The task is to find which of 10 films with (110) faces has an ionisation energy of 4.637 eV, within 0.060 eV. The ionisation energy is calculated for one candidate at a time with WC in SIESTA. The calculations used structures previously relaxed with PBEsol.

The table below lists the band gap of each candidate, taken from earlier calculations.

| candidate | crystal structure | film | band gap (eV) |
|---|---|---|---|
| ScPdSb(110) | half-Heusler | 4.4 Å | 0.6 |
| SiGeO4(110) | C222_1 | 10.0 Å | 3.6 |
| InAs(110) | zinc blende | 10.8 Å | 0.7 |
| LaTaN2O(110) | Fmmm | 11.2 Å | 1.1 |
| Mg3Zn2O5(110) | I4/mmm | 6.4 Å | 2.0 |
| ZrPtGe(110) | half-Heusler | 10.8 Å | 0.2 |
| SnC(110) | zinc blende | 10.7 Å, H-capped | 1.8 |
| TiRhAs(110) | – | 8 Å, As at the surface | 0.2 |
| HgS(110) | zinc blende | 12.5 Å | 0.6 |
| Ge3Sn(110) | C2/m | 4.0 Å, H-capped | 2.3 |

The selection relies on a trend seen in earlier results for films with (110) faces: a larger band gap mostly accompanies a higher ionisation energy.

1. The first candidate is Ge3Sn(110), with a calculated ionisation energy of 5.347 eV.
2. With the value too high, the next choice is SnC(110), whose band gap of 1.8 eV is smaller. The calculation gives 4.414 eV.
3. From the last two results, a linear estimate locates the target at a band gap of about 1.9 eV. Mg3Zn2O5(110), at 2.0 eV, is the closest candidate left and gives 4.602 eV.

With this result the target of 4.637 eV is met within the tolerance, and the search among the crystals ends here.